### A search over biaxial strain in the (001) plane for a target density in BN (zinc blende)

At which biaxial strain in the (001) plane does BN (zinc blende) reach a density of 3.54 g/cm³, within 0.01 g/cm³? We determine this by PBE calculations with CP2K 2026.2. No settings other than -2, -1, 0, +1 and +2 % can be used for a run.

The first run, at 0 %, gives 3.45 g/cm³. Known from physics: stretching a crystal usually lowers its density. With the current value too low, the search moves to −2 % and obtains 3.56 g/cm³. Since the results at −2 % and 0 % bracket the target, the next run is at −1 %, in between. Result: 3.51 g/cm³. Between −2 % and −1 % there is no further setting to try. Their results bracket the target of 3.54 g/cm³, but neither lies within the tolerance, so the search stops here. We report −2 % as the closest, with 3.56 g/cm³, and note that a linear interpolation places the target at about −1.6 %.

Below, the runs described in this section are listed in the order in which they were done.

| strain (%) | density (g/cm³) |
|---|---|
| 0 | 3.45 |
| −2 | 3.56 |
| −1 | 3.51 |